For Ba3ZrTi2O9 (Pmm2), the question is which pressure brings the volume per atom to 13.21 Å³, within 0.03 Å³. Runs with PBEsol in Quantum ESPRESSO settle it. For this question the available settings are 0, 1.5, 3 and 6 GPa, and the answer must be drawn from among them.

A first calculation at 0 GPa yields 13.48 Å³. It helps here to recall that pressure lowers the volume per atom. The value obtained so far is too high, so the next run uses 1.5 GPa, on the side this indicates, and yields 13.34 Å³. A straight line through the last two runs reaches the target at about 2.9 GPa. The nearest setting available is 3 GPa, which gives 13.21 Å³. This lies within the tolerance of the target, so the search ends after three runs.